Question: which of 11 crystals of space group Cm reaches a minimum direct gap of 1.32 eV, within 0.04 eV? I answer it one calculation at a time, with r2SCAN in VASP. I relaxed all crystal structures with r2SCAN+D3(BJ) before these calculations.

Each candidate with its known mean atomic mass:

```
candidate	mean atomic mass (u)
GaSb3Te2Se4	101
W2Se3S	106
PtSn2Se5S	95
Sn2SeS3	69
NbPS4	42
Sb4Te5Se	120
Bi2Te2Se	150
MgSn5O6	59
ScSb3Te2Se4	98
Mo4Se5S3	73
WMoTeS3	84
```

Among crystals of space group Cm, a higher mean atomic mass has mostly gone with a smaller minimum direct gap in earlier results. This guides my choice.

1. I start with MgSn5O6. Its minimum direct gap comes out at 1.51 eV.
2. The result is above the target, so the next pick has a higher mean atomic mass. That is Mo4Se5S3, with 73 u, and it gives 1.58 eV.
3. The result for Mo4Se5S3 moved away from the target, against the rule of thumb. So the mean atomic mass is not all that counts. I continue. Because the last value is too high, the next candidate should have a higher mean atomic mass. PtSn2Se5S, at 95 u, is chosen and yields 1.31 eV.

That is the crystal sought. I needed three runs to find it.